Search over share of Si replaced by Sn for a target density of SiGe (zinc blende)

The density of SiGe (zinc blende) was to be brought to 4.8 g/cm³, within 0.1 g/cm³, by choice of the share of Si replaced by Sn. The runs used GFN1-xTB in tblite. No runs were possible between or beyond the listed settings, which were 0, 25, 50 and 75 %.

A first run at 25 % gave 4.3 g/cm³. The result fell short of the target, but a single run gave no direction. A second run at 75 % gave 5.3 g/cm³.

From the last two runs, a linear estimate pointed to about 50 %. At 50 %, the nearest setting available, the result was 4.8 g/cm³. The value lay within the tolerance, which ended the search.